### Search over biaxial strain in the (001) plane for a target volume per atom in Ta (bcc)

This section describes a search for the biaxial strain in the (001) plane that brings the volume per atom of Ta (bcc) to 18.174 Å³, within a tolerance of 0.010 Å³. All runs used r2SCAN in the unnamed code. Runs could be performed only at -1, -0.5, 0, +0.5 and +1 %.

The search begins at 0 %, with a result of 18.046 Å³. At this point the value is too low. It is known that stretching a crystal usually gives it more volume. Following this, we chose +1 %, which gives 18.171 Å³. That result lies within the tolerance, so the search stops after two runs.